The task is to bring the band gap of SiC (zinc blende) to 1.110 eV, within 0.020 eV, by changing the biaxial strain in the (110) plane. Each run is a PBEsol calculation in Quantum ESPRESSO. The choice is limited to 0, +1.5, +3 and +4.5 %. A run at a setting in between is not possible.

The first setting is 0 %. It gives 1.244 eV. The first run used the setting at one end of the range, and its result was too high. Only settings on one side remain. The next run uses +1.5 % and gives 1.121 eV. This is close enough to 1.110 eV. The search ends after two runs.